Calculations with PBE in VASP determine which thickness of a film with (110) faces brings the ionisation energy of GaAs (zinc blende) to 5.23 eV, within 0.02 eV. Only the settings 4.1, 8.2, 12.2 and 16.3 Å are accessible to the calculations.

A first calculation at 12.2 Å gives 4.90 eV.
Below target. To find the direction, the next run is made at 8.2 Å, which gives 4.96 eV.
Continuing in the same direction, the next run is at 4.1 Å. It gives 5.22 eV.
That lies within the tolerance, so no further run is needed. Total: three runs.